We seek the biaxial strain in the (0001) plane for which the minimum direct gap of Al2GaN3 (P3m1) equals 3.029 eV within 0.003 eV. The calculations are done with PBEsol using Quantum ESPRESSO 7.5. Runs were possible only at the settings -3, -2, -1 and 0 %.

We begin at 0 %. The result is 2.933 eV.

Since the first setting lies at one end of the range, a result that is too low leaves only one side open. The search moves to -1 %. This run gives 2.986 eV.

A linear estimate from the last two points puts the target near -1.8 %. We run at -2 %, the closest setting available. The result is 3.021 eV.

The result moved toward the target but fell short. We continue to -3 %. This gives 3.034 eV.

Neither -3 % nor -2 % gives a result within the tolerance. Their results lie on opposite sides of the target of 3.029 eV. The closest value is 3.034 eV, from -3 %. Linear interpolation between them gives approximately -2.6 %.